### The formation energy across crystals of four elements: finding a match

Here the question is which crystal among 9 crystals of four elements reaches a formation energy of -0.6148 eV/atom, within 0.0900 eV/atom. We calculate the formation energy candidate by candidate with MACE-MPA-0 in MACE. We can use the mean atomic mass, which is already known for all candidates, and which the table below lists.

```
candidate           mean atomic mass (u)
GaCd2AgO4 (P2/m)                      58
GaIn3SbP3 (Pmm2)                      79
Ge2BiSbSe5 (Cm)                       97
HfVAlC (P-3m1)                        67
AlIn2AuSb4 (P-4m2)                   118
CsLuCdSe3 (Cmcm)                     110
Ta3Nb3CN5 (Cm)                        75
HfNbSi2O8 (I-4m2)                     38
Sc4CuAg3O8 (R-3m)                     43
```

For crystals of four elements, earlier results suggest that a higher mean atomic mass mostly goes with a higher formation energy. This trend helps us decide which candidate to try next.

Our first choice is GaCd2AgO4. Its formation energy is -1.0750 eV/atom.

That falls short of the target, so we move to HfVAlC, which has a higher mean atomic mass of 67 u. The calculation gives -0.5596 eV/atom.

This crystal is therefore the one we were looking for, and the search ends here.